Which strain along [111] under uniaxial stress gives AlP (zinc blende) a phonon-limited electron mobility at 300 K across the stress of 525.85 cm²/(V s), within 5.00 cm²/(V s)? Calculations with PBEsol in Quantum ESPRESSO 7.5 settle this. Mobilities combine HSE06 bands (VASP) with GGA electron–phonon couplings (Quantum ESPRESSO). Only -1, 0, +1 and +2 % are available as settings for the runs.

We begin with -1 %, which gives 543.83 cm²/(V s). Our first run sits at an extreme setting, and its value comes out too high. Only settings on one side remain, so we try +1 % next, which gives 485.29 cm²/(V s). A straight line through the last two runs reaches the target at about -0.4 %. The nearest available setting is 0 %, which gives 526.04 cm²/(V s). That is within the tolerance, so no further runs are needed.

All runs from this page appear in the following table in the order in which they were made.

\begin{tabular}{lr}
\hline
strain (\%) & phonon-limited electron mobility at 300 K across the stress (cm²/(V s)) \\
\hline
-1 & 543.83 \\
1 & 485.29 \\
0 & 526.04 \\
\hline
\end{tabular}